**CdZnS2 (R3m): finding the biaxial strain in the (0001) plane that gives the wanted band gap**

I want to know at which biaxial strain in the (0001) plane the band gap of CdZnS2 (R3m) reaches 2.818 eV, within 0.007 eV. I answer this with mBJ calculations in VASP. The geometries come from an earlier relaxation with PBE. The available runs cover -3, -2, -1 and 0 % and nothing in between.

The first run, at 0 %, gives 2.836 eV. My first run used a setting at one end of the available range, and the value came out too high. That left only the settings on one side. I ran -1 % next, and it gave 2.803 eV. I found no setting that works. -1 % and 0 % are neighbouring settings, and the target of 2.818 eV lies between their results, but neither result is within the tolerance. The closer one is -1 %, at 2.803 eV. A straight line between the two results reaches the target at about -0.5 %.